The aim is to find the pressure that brings the lattice parameter c of BaCuSnO4 (I4mm) to 12.80 Å, within a tolerance of 0.02 Å. The calculations are carried out with PBEsol in VASP. Only the settings 0, 2.5, 5 and 10 GPa were available for the calculations.

At 0 GPa, the result was 13.02 Å. The present result is too high, and because pressure usually shortens the lattice parameters, the appropriate side of the range is clear. The next run, at 2.5 GPa, returned 12.90 Å.

A linear estimate from the last two results places the target near 4.6 GPa. The run at 5 GPa, the closest setting available, gave 12.80 Å. This result falls within the accepted tolerance around the target of 12.80 Å. No further setting was tested.